Aim: among 11 crystals of space group R3, find one with an effective hole mass of 0.258 mₑ (tolerance 0.060 mₑ). Each candidate is calculated in turn with PBEsol, using the unnamed code.

Earlier calculations already give the band gap of every candidate. Listed below.

| candidate | band gap (eV) |
|---|---|
| Li4TaV2BiO12 | 1.37 |
| AlGa4InAs6 | 0.31 |
| Zn6Se5S | 1.39 |
| GeSb2O6 | 1.35 |
| AlGaO3 | 3.89 |
| AlGa4InN6 | 1.69 |
| AlGa4InP6 | 1.23 |
| Ga7As6P | 0.61 |
| Sr2CaGa3Sn3H3 | 0.40 |
| AlGa5N6 | 2.23 |
| La2MgHfO6 | 4.35 |

In earlier results for crystals of space group R3, a larger effective hole mass was mostly found together with a larger band gap. This steers the choice.

For AlGa4InN6, taken first, the calculated effective hole mass is 0.433 mₑ.

That is above the target. Moved to a smaller band gap with Zn6Se5S, at 1.39 eV. Result: 0.290 mₑ.

Match found: this is the crystal that was looked for. Search closed.